Hf4Nb2C3N3 (Pm): the share of Hf replaced by Zr that gives a chosen lattice parameter c

For Hf4Nb2C3N3 (Pm), the share of Hf replaced by Zr is sought at which the lattice parameter c equals 7.83 Å to within 0.01 Å. The runs use PBE in CP2K. Calculations can be done at 0, 25, 50, 75 and 100 % and at no other setting.

A first calculation at 25 % yields 7.86 Å. Too high as it stands, the result leaves the direction open, so a second run is made at 75 %, giving 7.90 Å. The wrong direction was taken in the last step, so 0 %, on the other side, is tried next. It yields 7.83 Å. This is within the tolerance, and the search ends.

The following table gives each of these runs in order of execution.

| share replaced (%) | c (Å) |
|---|---|
| 25 | 7.86 |
| 75 | 7.90 |
| 0 | 7.83 |